### Finding the biaxial strain in the (001) plane that gives GaFe2As (P2_1) a chosen density of states near the Fermi level

We want the biaxial strain in the (001) plane at which GaFe2As (P2_1) has a density of states near the Fermi level of 1.165 states/eV per atom, give or take 0.005 states/eV per atom, and find it with LDA in VASP. We can run calculations at -2, -1, 0, +1 and +2 % and at no other settings.

A first calculation at 0 % yields 1.115 states/eV per atom. The value is too low, but one run alone does not tell us which way to move. A second run at +2 % gives 1.167 states/eV per atom.

This meets the target of 1.165 states/eV per atom within the tolerance, so no further runs are needed. Between the runs, the value would be exactly 1.165 states/eV per atom at about +1.92 %, by interpolation.